## Selecting among crystals that contain boron a crystal with a chosen formation energy

The task is to find, among 13 crystals that contain boron, a crystal whose formation energy is −0.50 eV/atom, allowing a deviation of 0.06 eV/atom. We calculate the candidates one after another with rev-vdW-DF2 in VASP 6.6.1.

The following table lists the known mean atomic mass of each crystal.

```
candidate,structure,mean atomic mass (u)
Al3B5As8,Pm,45.9
ScB5As6,Amm2,45.7
CrBC,R-3m,24.9
Al3B5N8,C2,15.4
AlBN2,C2/m,16.5
Ga2InB3P6,P3m1,39.4
GaB7As4N4,Pmm2,31.3
Al3InB2N6,Cm,25.1
AlBN2,P-62m,16.5
GaB5As2N4,P3m1,27.5
Al2BN3,Amm2,17.8
ScAl3B2N6,P3m1,19.3
FeBPN,P-6m2,27.9
```

To choose among the candidates, we can draw on earlier results for crystals that contain boron. In these, crystals with a higher mean atomic mass mostly have a higher formation energy.

The first candidate is ScB5As6, with a calculated formation energy of 0.46 eV/atom. This is too high, so we next choose a crystal with a lower mean atomic mass: FeBPN, whose mean atomic mass is 27.9 u. It gives 0.19 eV/atom. Because this is too high, the next run is for AlBN2 (C2/m), a crystal with a lower mean atomic mass (16.5 u). It yields −0.94 eV/atom. A straight line through the last two results places the target at a mean atomic mass of about 20.9 u. Of the remaining candidates, ScAl3B2N6 comes nearest, with 19.3 u, and it gives −1.13 eV/atom. The value for ScAl3B2N6 lies further from the target than before, so the mean atomic mass cannot be the only consideration. We nevertheless continue with the search. Since the value is too low, the next candidate should have a higher mean atomic mass. We take GaB5As2N4 (27.5 u) and find −0.52 eV/atom. Since the value lies within the tolerance, this is the crystal we set out to find. In total the search required five runs.